At which pressure the change in volume per atom of In (I4/mmm) reaches −4.70 %, within 0.30 %, is determined below by a series of PBE calculations in GPAW. The available runs are restricted to the settings 1, 2, 3 and 4 GPa.

Starting at 4 GPa, the calculation returns −8.29 %. Because the initial run was made at the extreme setting and its value was too low, the search could continue in one direction only. At 2 GPa the value is −4.61 %.

With this result the target of −4.70 % is met within the tolerance, and the search ends. An interpolation between the runs gives about 2.05 GPa for exactly −4.70 %.